**Biaxial strain in the (100) plane as a means of setting the strain normal to the plane of MnFeNi2 (Imm2)**

For MnFeNi2 (Imm2), the question is which biaxial strain in the (100) plane brings the strain normal to the plane to 0.5 %, within 0.1 %. This is answered by calculations with PBEsol in VASP. Runs are limited to -1, -0.5, +0.5 and +1 %, and no intermediate settings are available.

At −1 %, the starting point, the result is 0.9 %. Physically, a crystal that is stretched in a plane usually gets thinner across it. As the value so far is too high, the next run was made with +0.5 %, which yields −0.5 %. A straight line through the last two runs reaches the target at about −0.57 %. The nearest available setting is −0.5 %, which gives 0.5 %. The result is within the tolerance of the target value, so no further runs are needed.